Finding the biaxial strain in the (001) plane that gives SrTiO3 (P4mm) the desired minimum direct gap

At which biaxial strain in the (001) plane does the minimum direct gap of SrTiO3 (P4mm) come to 2.18 eV, within 0.01 eV? The question was answered with PBEsol calculations carried out in Quantum ESPRESSO. Runs are available at -0.8, 0, +0.8 and +1.6 % and at no other settings, which means the setting in question can only be one of these.

Starting at +1.6 %, the calculation gives 2.13 eV. With the first run placed at an extreme setting and its result too low, the remaining choices all lay on one side of it. The search therefore continued with 0 %, and the result there was 2.28 eV. A straight line through the last two runs reaches the target at about +1.07 %, so the nearest available setting, +0.8 %, is taken next and gives 2.18 eV. The result is within the tolerance of the target, which concludes the search.